Among 9 sheets that contain sulfur, one with an electron affinity of 5.42 eV, within 0.10 eV, is to be found. Candidates are calculated one at a time with rVV10 in the unnamed code. The candidates and their band gap, taken from earlier calculations:

```
candidate           form  band gap (eV)
ZrSnS4      single layer           0.25
PdS2            2 layers           0.64
HfSn3S8     single layer           0.85
GaS             3 layers           1.40
AgBP2S6     single layer           1.23
SiS2        single layer           1.37
GeS             2 layers           1.58
Bi4Sb2Te8S      2 layers           0.39
SnS         single layer           1.54
```

Among sheets that contain sulfur, a larger band gap has mostly gone with a smaller electron affinity in earlier results. The choice is guided by this. A first calculation, for GaS, gives 4.48 eV. Since the last value falls short of the target, a candidate with a smaller band gap is chosen. HfSn3S8 (0.85 eV) gives 6.09 eV. A linear estimate from the last two results places the target near a band gap of 1.08 eV. The closest remaining candidate, AgBP2S6 at 1.23 eV, gives 4.60 eV. Between 0.85 eV and 1.23 eV is where the band gap of the wanted crystal is expected to lie, according to the results obtained and the rule followed. No untried candidate is found there, so the search is ended without a match. Of the crystals computed, HfSn3S8 came closest, at 6.09 eV. In total, three runs were made.